# Crystals with the zinc-blende structure screened by minimum direct gap

Calculations with rSCAN in VASP were made for one candidate after another, to find among 10 crystals with the zinc-blende structure one with a minimum direct gap of 8.52 eV within 0.10 eV. The mean nearest-neighbour distance of each candidate was known from earlier calculations and is listed in the table below.

| candidate | mean nearest-neighbour distance (Å) |
|---|---|
| TiC | 2.041 |
| ZnO | 1.974 |
| InP | 2.554 |
| BeO | 1.642 |
| GaAs | 2.452 |
| GaSb | 2.657 |
| ZnSe | 2.453 |
| MgO | 1.970 |
| ZnS | 2.332 |
| ZnTe | 2.650 |

Among crystals with the zinc-blende structure, a larger mean nearest-neighbour distance had mostly gone with a smaller minimum direct gap in earlier results, and the candidates were chosen accordingly.

1. First, GaAs was calculated, giving 0.92 eV.
2. This was too low, so a crystal with a smaller mean nearest-neighbour distance came next: BeO, with 1.642 Å. It gave 8.57 eV.

This crystal was the one sought, and no further candidates were examined.